We want the band gap of GeO2 (rutile) to be 3.063 eV, within 0.030 eV. The question is which biaxial strain in the (100) plane gives this. Calculations with G0W0@PBEsol in VASP 6.6.1 answer it. Before these calculations, the structures had been relaxed with PBE. Only the following settings can be computed: 0, +0.8, +1.6 and +2.4 %.

We start at +0.8 %. The result is 2.866 eV. The value falls short of the target. A second point is needed to see the trend. At +2.4 % we get 2.458 eV.

A linear estimate from the last two runs gives about +0.03 %. The nearest available setting is 0 %. There we get 3.048 eV. That is within the tolerance, and no further run is needed.